### Target transverse strain of Na4SnO4 (P-1): determination of the strain along [001] under uniaxial stress

Calculations with PBE in VASP 6.6.1 determine the strain along [001] under uniaxial stress at which the transverse strain of Na4SnO4 (P-1) comes to -0.6 %, within 0.1 %. The choice of setting is restricted to -2, -1, +1 and +2 %.

A first run at +1 % yields -0.3 %. Because a crystal that is stretched in one direction usually shrinks across it, a value that is too high calls for a move to +2 %. That setting gives -0.6 %. The target -0.6 % is met within the tolerance, which ends the search after two runs.